# A search of single layers for a given electron affinity

The question to be answered is which of 9 single layers has an electron affinity of 4.6 eV, within 0.1 eV. The electron affinity is calculated for one candidate at a time with revTPSS in VASP 6.6.1. All structures used here had been relaxed beforehand, with PBE.

For each candidate, the band gap has been calculated previously. These values are collected in the table.

```
candidate  band gap (eV)
GeC                 2.19
CdI2                2.69
MgI2                3.94
GaAgBr4             1.60
SiGe3C4             2.30
TiSn2S6             0.69
Si3GeC4             2.49
GaAuBr4             0.82
PtSn2S6             1.61
```

Earlier results for single layers show a tendency for a larger band gap to go with a smaller electron affinity, and this tendency guides the search.

1. GeC is calculated first. The result is 2.7 eV.
2. Since the result falls short of the target, the next candidate should have a smaller band gap. GaAuBr4 is chosen (0.82 eV), and 4.7 eV is obtained.

Since the target of 4.6 eV is met within the tolerance, this crystal is taken as the answer.